# Control of the mean nearest-neighbour distance of Nb (bcc) through the thickness of a film with (001) faces

This section determines the thickness of a film with (001) faces at which Nb (bcc) has a mean nearest-neighbour distance of 2.8096 Å, to within 0.0020 Å, using CHGNet 0.3.0 calculations in the chgnet package. Only a fixed set of settings could be run, namely 4.9, 8.2, 11.4 and 14.7 Å.

The first run, at 11.4 Å, gave 2.8365 Å. The value was too high. Since one run alone does not indicate the direction, a second run followed at 4.9 Å, giving 2.8101 Å. With this value inside the tolerance, I ended the search, having made two runs.